Using PBEsol in SIESTA 5.4.2, I searched for the biaxial strain in the (0001) plane that brings the density of states near the Fermi level of TiCoSi (P-62m) to 0.553 states/eV per atom, within 0.009 states/eV per atom. The settings are limited to -4.5, -3, -1.5 and 0 %, so any run has to use one of them.

My first run was at 0 %. It gave 0.729 states/eV per atom. My first run used a setting at one end of the available range, and its value was already too high. That left only the settings on one side, so I ran -3 % next, which gave 0.591 states/eV per atom.

Following a straight line through the last two runs leads to about -3.8 %. The nearest available setting, -4.5 %, gave 0.548 states/eV per atom. Since this lies within the tolerance, no further runs were needed. The search took three runs in total.

The table below lists every run described above, in the order in which I made them.

```
strain (%)  DOS within 0.2 eV of the Fermi level (states/eV per atom)
0                                                               0.729
-3                                                              0.591
-4.5                                                            0.548
```